In this example we wanted to know at which pressure the lattice parameter c of Rh3Pb2Se2 (R-3m) reached 14.29 Å, within 0.02 Å. We answered this with PBEsol calculations in VASP. We restricted ourselves to 0, 2, 4 and 8 GPa, because no calculations could be carried out at any other setting.

As a starting point we chose 8 GPa. The result was 14.04 Å.

We were too low at this stage. Since pressure usually shortens the lattice parameters, we moved to 2 GPa, on the side that should correct this. That run gave 14.30 Å.

The value lay within the tolerance, and the search was complete after two runs.